At what biaxial strain in the (100) plane does ZrCu (Cmcm) have a density of 7.337 g/cm³, within 0.020 g/cm³? This is determined by calculation, using r2SCAN in VASP 6.6.1. The settings that can be calculated are -3, -1.5, 0, +1.5 and +3 %. Values in between cannot be run.

We began at 0 %, which gives 7.382 g/cm³. The result stands too high, and stretching a crystal usually lowers its density. On that basis +1.5 % is chosen next and gives 7.287 g/cm³. The search ends without a match. Settings 0 % and +1.5 % are adjacent and bracket the target of 7.337 g/cm³, yet both fall outside tolerance. 0 % comes closest with 7.382 g/cm³, and linear interpolation places the target at roughly +0.7 %.